### Data on Zr5TiN6 (C2/m): density versus strain along [001] under uniaxial stress

The search described below seeks the strain along [001] under uniaxial stress at which Zr5TiN6 (C2/m) has a density of 7.06 g/cm³, within 0.01 g/cm³, with every run done with PBEsol in VASP. Runs are available at 0, +1.5, +3 and +4.5 % and at no other settings, which means the setting in question can only be one of these.

At 0 %, the first value obtained is 7.11 g/cm³. It is known that stretching a crystal usually lowers its density. With the current value too high, this pointed the search toward +3 %, and the run there gave 7.01 g/cm³.

Drawing a straight line through the two most recent points puts the target at roughly +1.5 %, and the run at +1.5 %, the nearest available setting, yields 7.06 g/cm³. This satisfies the tolerance, and the search is complete.